Among 14 sheets that contain carbon, we are looking for one whose density of states near the Fermi level is 0.32 states/eV per atom, to within 0.01 states/eV per atom. Each candidate is calculated in turn with rev-vdW-DF2 in VASP.

Here are the values of mean nearest-neighbour distance for the candidates, known from earlier calculations.

| candidate | form | mean nearest-neighbour distance (Å) |
|---|---|---|
| B2TeC | 4 layers | 1.7936 |
| Ge2PbC3 | single layer | 1.9622 |
| SiPb3C2 | 2 layers | 2.2612 |
| VInGeC | 4 layers | 2.3188 |
| Ti2Te2C | 3 layers | 2.3790 |
| Si2SnC3 | 2 layers | 1.8370 |
| Nb2CS2 | 2 layers | 2.3373 |
| GePbTeC | 3 layers | 2.2937 |
| LiC12 | 2 layers | 1.5010 |
| Pb3SeC | 2 layers | 2.6668 |
| SiSnPbC | 2 layers | 2.2122 |
| Si3SnPbC3 | single layer | 2.0620 |
| FeC2S2N2 | 2 layers | 1.4237 |
| Si4SnPbC4 | 2 layers | 2.0291 |

Earlier results show that, for sheets that contain carbon, the density of states near the Fermi level is mostly higher where the mean nearest-neighbour distance is larger. This is the rule we use to pick candidates. Starting with Si4SnPbC4, we find a density of states near the Fermi level of 0.16 states/eV per atom. The result is below the target. We therefore move to a larger mean nearest-neighbour distance and try Nb2CS2 (2.3373 Å), which gives 0.32 states/eV per atom. This is the crystal we were looking for.